This brief looks for the biaxial strain in the (001) plane at which ZrAs (rock salt) has a density of 6.687 g/cm³, to within 0.009 g/cm³. The calculations use PBE and are run with VASP. For reference, the available settings are 0, +0.5, +1 and +1.5 %, and no others.

The first run, at 0 %, gives 6.738 g/cm³. The current value is too high. From physics, stretching a crystal usually lowers its density, so the search steps to +1 %. This gives 6.625 g/cm³.

The last two points define a straight line that meets the target at about +0.45 %. At +0.5 %, the closest available setting, the value is 6.681 g/cm³. The result meets the target within the tolerance, which ends the search after three runs.